The task is to find, among 12 strontium-doped crystals, a crystal whose maximum gap near the Fermi level is 0.988 eV, allowing a deviation of 0.100 eV. We calculate the candidates one after another with PBE in GPAW 26.7.0. Earlier calculations have already given the change in volume per atom of every candidate. These values are collected in the following table.

```
candidate,crystal structure,defect,change in volume (%)
CsRbCl2,P4/mmm,"Sr-doped, +2% biaxial strain in the (001) plane, cell of 32 atoms",0.8
CsMnI3,P6_3/mmc,"Sr-doped, cell of 30 atoms",0.2
CsKF2,P4/mmm,"Sr-doped, cell of 32 atoms",-0.2
Rb2CaSnCl6,R3,"Sr-doped, cell of 30 atoms",1.1
K2AgAs,Cmcm,"Sr-doped, cell of 32 atoms",-0.5
RbCdF3,cubic perovskite,"Sr-doped, cell of 40 atoms",0.6
BaNaPdH3,P6_3/mmc,"Sr-doped, cell of 36 atoms",1.8
KZnP,P6_3/mmc,"Sr-doped, −1% biaxial strain in the (0001) plane, cell of 24 atoms",-1.6
NaLiC2,C2,"Sr-doped, cell of 24 atoms",2.0
BaNa2Si4,Ima2,"Sr-doped, cell of 28 atoms",-1.5
NaYS2,R-3m,"Sr-doped, cell of 28 atoms",0.6
NaH,I4/mmm,"Sr-doped, +1% biaxial strain in the (001) plane, cell of 32 atoms",2.7
```

For strontium-doped crystals, earlier results suggest a simple rule: where the change in volume per atom is larger, the maximum gap near the Fermi level is mostly larger as well. We let this rule guide the search.

A first calculation is made for Sr-doped BaNa2Si4. The result is 0.752 eV.

Since the value is too low, the next candidate should have a larger change in volume per atom. We take Sr-doped K2AgAs (-0.5 %) and find 0.995 eV.

This crystal meets the target within the tolerance, which concludes the search.